Among 11 crystals of space group Imm2 that contain silicon, one with a maximum zone-centre phonon frequency without LO shift of 473.57 cm⁻¹, within 10.00 cm⁻¹, is to be found. Candidates are calculated one at a time with PBEsol in GPAW.

Earlier calculations give the following values of bulk modulus for the candidates.

```
candidate  bulk modulus (GPa)
Si5Ge                   89.79
Si3GeSn2                67.88
SiGe                    81.78
Si4GeSn                 77.84
Si5Ge4C                 93.63
SiGe4Sn                 64.75
Si2GeSnC2              120.72
SiGe2                   77.57
TiCrSi2                172.48
Si2Ge3Sn                70.83
Si5Sn                   81.79
```

The choice was guided by earlier results for crystals of space group Imm2 that contain silicon: where the bulk modulus is higher, the maximum zone-centre phonon frequency without LO shift is mostly higher as well.

The search starts with Si4GeSn, for which a maximum zone-centre phonon frequency without LO shift of 458.53 cm⁻¹ is obtained.

Too low. Next comes SiGe, whose bulk modulus is higher (81.78 GPa). Result: 479.52 cm⁻¹.

This crystal meets the target. The search was completed in two runs.